For TiSe2 (CdI2 type), the question was which pressure would bring the Fermi velocity to 4.7 ×10⁵ m/s, within 0.1 ×10⁵ m/s. Runs with PBE+D3(BJ) in VASP were made to settle it. The available settings were 0, 1, 2 and 4 GPa, and no calculations were made between or beyond them.

The search started with a run at 0 GPa, which gave 4.2 ×10⁵ m/s. With the first run at the end of the available range and its result too low, every remaining candidate lay on one side. We took 1 GPa next and obtained 4.3 ×10⁵ m/s.

From the last two runs, a linear estimate put the target at about 5.0 GPa. The nearest setting we could use was 4 GPa. It gave 4.7 ×10⁵ m/s. The result was close enough to 4.7 ×10⁵ m/s, within the tolerance, and the search stopped here.